At what biaxial strain in the (001) plane does the minimum direct gap of Nb2O5 (Pmmn) reach 3.028 eV, to within 0.030 eV? In this example we answer that question with PBE calculations in GPAW. Only the following settings are available for the runs: -1.2, 0, +1.2 and +2.4 %.

A first run at 0 % returns 2.938 eV.

That is too low, and a single run cannot tell us which way to go, so we make a second run at +1.2 %. It gives 2.793 eV.

Fitting a straight line to the last two runs puts the target at about −0.7 %. Running at the nearest available setting, −1.2 %, we obtain 3.084 eV.

So no available setting is close enough. The target of 3.028 eV lies between the results of the neighbouring settings −1.2 % and 0 %, both outside the tolerance. We report −1.2 % as the closest, with 3.084 eV, and note that a straight line between the two results reaches the target at about −0.7 %.